### Tuning the volume per atom of Ge (diamond) by strain along [111] under uniaxial stress

We seek the strain along [111] under uniaxial stress at which Ge (diamond) has a volume per atom of 22.38 Å³, to within 0.03 Å³. The volume per atom is calculated with Tersoff using LAMMPS. Consider only -1.6, -0.8, 0, +0.8 and +1.6 %, since runs at any other setting are not possible here.

At 0 %, the calculation yields 22.63 Å³. With the value too high, the next setting is chosen on the side indicated by the fact that stretching a crystal usually gives it more volume. This is -0.8 %, and the result is 22.50 Å³.

A linear estimate based on the last two runs gives about -1.54 %. At -1.6 %, the nearest available setting, the result is 22.38 Å³. Since this agrees with the target 22.38 Å³ within the tolerance, the search stops here.